The aim was a volume per atom of 13.75 Å³ for NiRuGe2 (P2_1/m), to within 0.03 Å³, by adjusting the biaxial strain in the (001) plane. The calculations used PET-MAD-S 1.6 in UPET 0.3.1. Calculations can only be run at the following settings: -2.4, -1.2, 0, +1.2 and +2.4 %.

At 0 %, the calculation gives 14.07 Å³. At this point the result is too high. It is known that stretching a crystal usually gives it more volume, so the search moves to −1.2 %. This gives 13.91 Å³. A straight line through the last two runs reaches the target at about −2.4 %. The nearest available setting is −2.4 %, which gave 13.75 Å³. This meets the target within the tolerance. The search is complete after three runs.

The full set of runs, in the order in which they were carried out, is given below.

```
strain (%)  volume per atom (Å³)
0                          14.07
−1.2                       13.91
−2.4                       13.75
```